Pressure needed for a given Debye temperature in ScS (rock salt)

This entry records a search for the pressure at which ScS (rock salt) attains a Debye temperature of 519 K to within 2 K, using PET-OMAD-S in UPET. For this question the available runs cover 0, 2.5, 5 and 7.5 GPa only.

Starting at 5 GPa, the calculation gives 532 K. The value lies above the target. With only one point it is unclear in which direction to move, so the next run is at 0 GPa. It gives 507 K. By a linear estimate from the last two runs, the target should lie near 2.4 GPa. Using the closest available setting, 2.5 GPa, gives 518 K. This result lies within the tolerance, and the search ends.